# Share of As replaced by Sb at which ZnSiAs2 (I-42d) attains the wanted lattice parameter c

Sought is the share of As replaced by Sb at which ZnSiAs2 (I-42d) has a lattice parameter c of 11.70 Å, within 0.05 Å. Calculations with LDA in VASP are used. The settings available for runs are limited to 0, 25, 50, 75 and 100 %.

A first run is made at 50 %, giving 11.38 Å. This is too low, and the direction is not yet known, so a second run is made at 75 %. It gives 11.59 Å. Since the target has not yet been reached in this direction, 100 % is taken next, with the result 11.84 Å. The target of 11.70 Å is bracketed by the adjacent settings 75 % and 100 %, neither of which is close enough. The best available result is therefore 11.59 Å, from 75 %. A straight line between the two results reaches 11.70 Å at approximately 86 %.